The aim of this part of the work was to locate the pressure for which the lattice parameter a of Ni3PdGe4 (Pm) equals 5.4907 Å within a tolerance of 0.0070 Å. The calculations were carried out with PBE in SIESTA. Since runs are possible only at 0, 5, 10 and 15 GPa, the answer is restricted to these values.

At 10 GPa, the initial run gives 5.4349 Å. It is known that pressure usually shortens the lattice parameters. As the current result was too low, this pointed to 5 GPa as the next setting, and the run there gave 5.4926 Å.

This value lies within the tolerance, so the search was complete after two runs. If one interpolates between the runs, the target of exactly 5.4907 Å is reached near 5.16 GPa.